Which pressure gives Al2Au (antifluorite) a mean nearest-neighbour distance of 2.4945 Å? We accept results within 0.0050 Å. The calculations use GPAW with PBEsol. Only a fixed set of settings can be used. These are 0, 5, 10 and 20 GPa.

We begin with 0 GPa and obtain 2.6035 Å.

With the value too high, and knowing that pressure usually brings the atoms closer together, we choose 10 GPa. This run gives 2.5406 Å.

A linear estimate puts the target at about 17.3 GPa. We choose the nearest setting, 20 GPa. The run gives 2.4939 Å.

That is within the tolerance, so the search stops here.

The runs are summed up in the table that follows. They appear in the order in which they were made.

```
pressure (GPa)  mean nearest-neighbour distance (Å)
0                                            2.6035
10                                           2.5406
20                                           2.4939
```